# Choosing the biaxial strain in the (100) plane that gives VPtTe4 (P2/m) a target maximum atomic spin moment

This search seeks the biaxial strain in the (100) plane for which the maximum atomic spin moment of VPtTe4 (P2/m) equals 1.610 μB within 0.005 μB. All runs are PBE+D3(BJ) calculations in GPAW. Only the settings -3, -1.5, 0, +1.5 and +3 % are available for calculation.

A first calculation at 0 % gives 1.548 μB. The result is below the target. A second run at −1.5 % is needed to find the direction. It gives 1.528 μB. A linear estimate from the last two runs places the target near +4.7 %. The run at +3 %, the nearest available setting, gives 1.611 μB. This result matches the target of 1.610 μB within the tolerance. The search ends here, after three runs.